What we set out to find was the biaxial strain in the (010) plane that brought the density of ZrNiSi2 (Pmn2_1) to 6.12 g/cm³ within 0.01 g/cm³, using PBEsol calculations in VASP. Only the settings -1.5, -1, -0.5 and 0 % are admissible for the calculations.

We opened with a run at 0 %. It returned 6.08 g/cm³.

At this point the value was too low. We knew that stretching a crystal usually lowers its density, so we moved to -0.5 %, which gave 6.11 g/cm³.

The run at -0.5 % gave 6.11 g/cm³, which met the target of 6.12 g/cm³. In all we had made two runs.